This entry records a search for the strain along [11-20] under uniaxial stress that brings the volume per atom of SiC (P6_3mc) to 10.545 Å³, with a tolerance of 0.005 Å³. Each run uses WC in SIESTA 5.4.2. Runs can be carried out at -0.5, 0, +0.5 and +1 %, and nowhere in between.

The search begins at 0 %, which gives 10.507 Å³. At this stage the result is too low. It is known that stretching a crystal usually gives it more volume, so the search moved to +0.5 %, which gave 10.546 Å³. The result is within the tolerance, and no further runs are needed.